For GaH3NF3 (Aem2) we seek the biaxial strain in the (010) plane that brings its minimum direct gap to 5.204 eV, allowing a tolerance of 0.007 eV. The calculations are run with WC in SIESTA. It should be borne in mind that the computations are limited to 0, +0.75, +1.5 and +2.25 %.

The opening run is made at 0 %, and it returns 5.352 eV. The opening run, at an extreme setting, gave too high a value. That leaves settings on a single side. Next is +1.5 %, with a result of 5.263 eV.

Drawing a straight line through the two most recent results, we expect the target near +2.49 %. We therefore run at +2.25 %, the closest setting to hand, and obtain 5.205 eV. We are within the tolerance, so the search is complete.